### Which thickness of a film with (110) faces gives CdTe (zinc blende) the electron affinity we want?

Using PBEsol in SIESTA, I look for the thickness of a film with (110) faces at which the electron affinity of CdTe (zinc blende) equals 3.56 eV, within 0.01 eV. All calculations start from structures relaxed with another method, LDA. You can choose among 4.5, 6.8, 9.1 and 11.4 Å, since these are the settings at which runs can be done.

The first calculation is at 4.5 Å. It gives 3.02 eV.
My first run already used a setting at one end of the range, and its value came out too low. That leaves only settings on one side, so I try 6.8 Å next. It gives 3.53 eV.
The last step went the right way but not far enough, so I go further, to 9.1 Å. This gives 3.56 eV.
That is within the tolerance, which ends the search.